At which strain along [001] under uniaxial stress does the volume per atom of V3Pt (Pm-3n) reach 14.069 Å³, to within 0.010 Å³? Calculations with PBE in VASP can answer that. Here the choice is restricted: a run can be set up at 0, +1, +2 and +3 %, but nowhere else.

The search opens at 0 %, with a result of 13.916 Å³. The result so far is too low, and physics points the way: stretching a crystal usually gives it more volume. Moving accordingly to +1 % gives 13.990 Å³.

Drawing a straight line through the last two results points to roughly +2.1 %. The closest setting on offer, +2 %, yields 14.065 Å³. With that, the target of 14.069 Å³ is met within the tolerance after three runs.